**Crystals that contain zirconium: selection by density**

Target: a density of 5.89 g/cm³, within 0.20 g/cm³. Candidates: 14 crystals that contain zirconium. Each is calculated in turn with r2SCAN, using the unnamed code. Each candidate's mean atomic mass, known in advance, is given below.

| candidate | mean atomic mass (u) |
|---|---|
| ZrW3N4 (Pm-3m) | 87.3 |
| ZrTa3Si2 (Fmm2) | 115.0 |
| ZrHfSiC (Pmc2_1) | 77.5 |
| ZrTa2C3 (P-3m1) | 81.5 |
| ZrTaSiN (R3m) | 78.6 |
| ZrTaC2 (P4/nmm) | 74.0 |
| Zr2Ti2SiGe (C2/m) | 63.1 |
| Zr3C2N (P-3m1) | 52.0 |
| KSrZr2O6 (P4/mmm) | 40.5 |
| ZrHfSn2O6 (P4/mmm) | 60.3 |
| BaCaZr2O6 (Cmmm) | 45.6 |
| Zr2HfSnS2O6 (Fmm2) | 53.3 |
| ZrTaN (P4/nmm) | 95.4 |
| BaSrZrSnO6 (I4/mmm) | 53.1 |

Guide: among crystals that contain zirconium, earlier results link a higher mean atomic mass with a higher density in most cases.

The first candidate is ZrHfSiC. Its density comes out as 8.95 g/cm³. To lower the result, the next crystal has a lower mean atomic mass: Zr2HfSnS2O6, 53.3 u, giving 5.98 g/cm³. With this result the target 5.89 g/cm³ is met, and this crystal is the answer.